The aim is to find, among 10 crystals of space group R3m, one whose longitudinal speed of sound is 3.629 km/s within 0.090 km/s. Candidates are done one at a time, with PET-OMat-S in UPET. The candidates and their known mean atomic mass are as follows:

| candidate | mean atomic mass (u) |
|---|---|
| Al5Sb2P3 | 47 |
| Al2Ga3As4P | 59 |
| KCrSeS | 51 |
| Zr3HfC3N | 63 |
| Zn5Te4Se | 92 |
| Ga4In4BiSb3As4 | 101 |
| Cd4Te2SeS | 102 |
| MgCuSe2 | 61 |
| Cd5Te2S3 | 91 |
| Ge5Sn2C | 77 |

For crystals of space group R3m, earlier results link mean atomic mass and longitudinal speed of sound. A higher mean atomic mass usually comes with a lower longitudinal speed of sound. The next candidate is chosen on this basis.

The first candidate is Al5Sb2P3. Its longitudinal speed of sound comes out at 5.816 km/s. The value is too high. So the next pick is Ge5Sn2C, whose mean atomic mass is higher, at 77 u. It gives 4.454 km/s. A straight line through the last two results puts the target at a mean atomic mass of about 95 u. Of the candidates left, Zn5Te4Se is closest, at 92 u. It gives 3.679 km/s. This is the crystal sought. The search took three runs.